In this section I try to find which of 12 films that contain niobium has a density of states near the Fermi level of 0.43 states/eV per atom to within 0.02 states/eV per atom, calculating the density of states near the Fermi level of one candidate after another with PBEsol in VASP 6.6.1. For each of the candidates, the mean nearest-neighbour distance had already been calculated previously, and the values are listed below.

```
candidate       crystal structure                    film  mean nearest-neighbour distance (Å)
ZrNbC2(11-20)                R-3m                   9.6 Å                                 2.17
TaNbWP3(10-10)                  –  10 Å, W at the surface                                 2.46
TaNbC2(11-20)               P-6m2                   7.4 Å                                 2.07
Hf4NbC3N2(010)               Imm2                   9.0 Å                                 2.18
Hf2NbN3(001)                 Cmcm                   8.9 Å                                 2.17
TiNbGe2(010)                 Cmmm                   7.0 Å                                 2.61
Nb3V(100)                    Pmma                   4.8 Å                                 2.59
NbVN2(11-20)                P-6m2                   7.2 Å                                 2.00
TaNb2CN2(010)                Imm2                   4.4 Å                                 2.12
Nb2Cr2CN(110)                P4mm                   4.3 Å                                 2.03
TaNb3(110)                  Fm-3m                   6.9 Å                                 2.78
TaNbRu2(110)               P4/mmm                   8.5 Å                                 2.63
```

Earlier results for films that contain niobium show that those with a larger mean nearest-neighbour distance mostly also have a higher density of states near the Fermi level, and this trend was used to guide the choice of candidates. The search begins with TiNbGe2(010), for which the calculation gives 0.77 states/eV per atom. The result is too high, which points to a smaller mean nearest-neighbour distance. The next candidate is therefore Hf4NbC3N2(010), with a mean nearest-neighbour distance of 2.18 Å, and it gives 0.23 states/eV per atom. As this is too low, a crystal with a larger mean nearest-neighbour distance was needed, so TaNbWP3(10-10) (mean nearest-neighbour distance of 2.46 Å) came next and gave 0.64 states/eV per atom. After three runs, the search ends without a match. Judging from the results so far and the rule that guided the search, the crystal we are looking for should have a mean nearest-neighbour distance between 2.18 Å and 2.46 Å, yet none of the candidates still untried falls in that range. The closest result came from Hf4NbC3N2(010), with 0.23 states/eV per atom.